Choice of strain along [111] under uniaxial stress to reach a specified mean nearest-neighbour distance for SiSn (zinc blende)

This section determines, by PBE calculations in GPAW, the strain along [111] under uniaxial stress that brings the mean nearest-neighbour distance of SiSn (zinc blende) to 2.6289 Å with a tolerance of 0.0010 Å. Calculations can be run only at the following settings: -1, 0, +1 and +2 %.

The search begins at 0 %, where the value is 2.6256 Å.
The value so far is too low. Since stretching a crystal usually moves its atoms apart, the next setting lies on the side this indicates, and +1 % gives 2.6284 Å.
That lies within tolerance of the target of 2.6289 Å, and the search stops after two runs.